## Finding the biaxial strain in the (001) plane that gives GaSb (zinc blende) a chosen density

For GaSb (zinc blende), which biaxial strain in the (001) plane gives a density of 5.75 g/cm³? Within 0.01 g/cm³ is close enough. Calculations with r2SCAN in VASP will tell. The available settings are -3.6, -2.4, -1.2 and 0 %. No others can be run.

At 0 %, the starting point, the value is 5.51 g/cm³. The current value is too low. It is known that stretching a crystal usually lowers its density. This points towards −1.2 %, which gives 5.58 g/cm³.

On a straight line through the last two results, the target lies at about −4.1 %. At −3.6 %, the nearest available setting, we get 5.75 g/cm³. That is close enough to 5.75 g/cm³. The search stops after three runs.

The runs above are summarised in the table that follows, in the order in which they were made.

```
strain (%)  density (g/cm³)
0                      5.51
−1.2                   5.58
−3.6                   5.75
```